### Finding the strain along [111] under uniaxial stress that gives ZnTe (zinc blende) a wanted minimum direct gap

We want the minimum direct gap of ZnTe (zinc blende) to come to 1.184 eV, within 0.004 eV, by changing the strain along [111] under uniaxial stress. Calculations with PBEsol in the unnamed code show when it does. The choice is limited to 0, +0.5, +1 and +1.5 %, the only settings at which runs can be made.

Start with +0.5 %: the result is 1.211 eV. That is too high, and one run does not show which way to go, so we try 0 %. It gives 1.238 eV. From the last two runs, a linear estimate puts the target at about +1.00 %. At +1 %, the nearest available setting, the result is 1.183 eV. That is close enough to 1.184 eV, so we stop.